On the pressure required for a target change in volume per atom in La2MgTiO6 (P2_1/c)

This section determines the pressure at which the change in volume per atom of La2MgTiO6 (P2_1/c) reaches -4.60 %, within 0.30 %. The answer is obtained from CHGNet 0.3.0 calculations in the chgnet package. The available runs are restricted to the settings 3, 6, 9 and 12 GPa.

At 3 GPa, the first run yields -2.06 %. Because the initial run was made at the extreme setting and its value was too high, the search could continue in one direction only. At 9 GPa the value is -5.56 %.

The last two results, joined by a straight line, reach the target at roughly 7.4 GPa. At 6 GPa, the nearest available setting, the result is -3.94 %. No setting meets the tolerance. The target of -4.60 % lies between the results for the neighbouring settings 6 GPa and 9 GPa, but neither is close enough. The nearer of the two is 6 GPa, with -3.94 %. Linear interpolation between the two results reaches the target at about 7.2 GPa.